The aim of this part of the work was to locate the biaxial strain in the plane normal to [001] for which the band gap of KI (rock salt) equals 3.83 eV within a tolerance of 0.01 eV. The calculations were carried out with PBEsol in the unnamed plane-wave code. Since runs are possible only at -3, -2.5, -2, -1.5, -1, -0.5, 0, +0.5, +1, +1.5, +2 and +3 %, the answer is restricted to these values.

The first calculation, at 0 %, gives 3.87 eV.

Being too high, this result called for a second run to establish the direction of change. At -1 %, we obtain 3.91 eV.

A straight line through the last two results reaches the target at about +1.00 %. The nearest available setting is +1 %, which gives 3.83 eV.

This value lies within the tolerance, so the search was complete after three runs.